The question here is at which pressure the lattice parameter a of SiC (wurtzite) comes within 0.0040 Å of 3.0390 Å. I answered it with PBE+D3(BJ) calculations in SIESTA. I can only run the calculation at the following settings: 0, 5, 10, 15 and 20 GPa.

I started at 0 GPa, which gives 3.0853 Å. The current value is too high. From physics, pressure usually shortens the lattice parameters. The next setting is therefore 10 GPa, and there the value is 3.0404 Å. This is within the tolerance, so I ended the search here.